The aim was to find the biaxial strain in its plane for which the maximum zone-centre phonon frequency without LO shift of GeSe (single layer) equals 232.9 cm⁻¹ within 1.0 cm⁻¹. All runs used PBEsol in GPAW 26.7.0. Calculations are available only at the following settings: -3, -1.5, 0, +1.5 and +3 %.

The first setting, -3 %, gives a value of 226.5 cm⁻¹. A value below the target at the limiting setting restricted the search to the settings on the opposite side. Accordingly, 0 % was chosen for the second run, and it gave 237.9 cm⁻¹. A straight line through the last two runs reaches the target at about -1.3 %. The nearest available setting, -1.5 %, gives 232.9 cm⁻¹. The result is within the tolerance, so no further runs were required.